The task: among 9 crystals that contain lutetium, find one with a volume per atom of 11.79 Å³, within 0.40 Å³. Each candidate takes a PBE calculation in VASP 6.6.1, run one after another. This table lists the known mean atomic mass of each candidate.

```
candidate               mean atomic mass (u)
LuIn4Ni2Pt2 (P6_3/mmc)                126.87
Lu2AlCo2 (Fdd2)                        98.96
Lu5Cd4Ni2 (Pbam)                      131.08
Lu2ScNi2 (P4/mbm)                     102.46
LuAlO3 (R3m)                           49.99
LuNi2B (P6_222)                        75.79
LuV10Mn2 (Cmcm)                        61.10
SrLuGaO4 (I4mm)                        56.62
LuYSn6 (P4/mmm)                       122.02
```

Among crystals that contain lutetium, a higher mean atomic mass mostly goes with a larger volume per atom, according to earlier results. This helps us choose.

1. Candidate one is LuNi2B, and its volume per atom is 12.99 Å³.
2. That is too high, so the next crystal should have a lower mean atomic mass: LuV10Mn2, with 61.10 u. It gives 14.42 Å³.
3. LuV10Mn2 does not follow the rule of thumb, since its result is further from the target. So mean atomic mass is only a rough guide, and the search continues. To come down, we choose LuAlO3, whose mean atomic mass is lower, at 49.99 u. Its result is 11.67 Å³.

This crystal meets the target within the tolerance, and the search ends after three runs.